## TaNbN2 (P31m): reaching a target volume per atom by varying the share of Nb replaced by V

We vary the share of Nb replaced by V for TaNbN2 (P31m). The goal is a volume per atom of 10.496 Å³, within 0.050 Å³. The calculations use PBE in Quantum ESPRESSO. The calculations can be done only at 0, 33.3, 66.7 and 100 %.

The first run is at 66.7 %. It gives 10.898 Å³.

This value is too high. One run does not show which way to go. So we make a second run at 33.3 %. It gives 11.258 Å³.

The result moved away from the target. We therefore try 100 %, in the other direction. The result is 10.488 Å³.

This result matches 10.496 Å³ within the tolerance. So the search is complete.

By interpolation between the runs, the value 10.496 Å³ lies at about 99.4 %.